A worked search through crystals of space group P3m1 for a given effective hole mass

Among 16 crystals of space group P3m1, the one with an effective hole mass of 0.416 mₑ is to be found, to within 0.050 mₑ. The candidates are calculated one at a time in CP2K with LDA. Earlier calculations have provided the minimum direct gap of all candidates. They are collected in the following table.

\begin{tabular}{lr}
\hline
candidate & minimum direct gap (eV) \\
\hline
SiPbC2 & 1.740 \\
Al4Sb3As & 0.376 \\
MgPbS2 & 1.548 \\
Al2GaP3 & 2.031 \\
ScIn2BN4 & 0.840 \\
ScAl2InN4 & 1.686 \\
ScAlBN3 & 2.617 \\
AlInTeSe & 0.362 \\
Al2GaAsP2 & 1.549 \\
Mg4TeSe3 & 1.394 \\
LaYTe3 & 0.843 \\
ScAlP2 & 1.674 \\
YAlBN3 & 2.323 \\
ZnCdTe2 & 0.768 \\
Zn6Te2Se3S & 0.330 \\
AlGa2Sb3 & 0.361 \\
\hline
\end{tabular}

From earlier results it is known that, for crystals of space group P3m1, the effective hole mass is mostly larger when the minimum direct gap is larger. This rule, which is limited to crystals of space group P3m1, is followed here. The calculation is first made for ScAlBN3, giving 1.317 mₑ. The value is too high. The next candidate is therefore Mg4TeSe3, whose minimum direct gap of 1.394 eV is smaller, and 0.458 mₑ is found for it. With this crystal the target is reached, so no further candidates need to be calculated.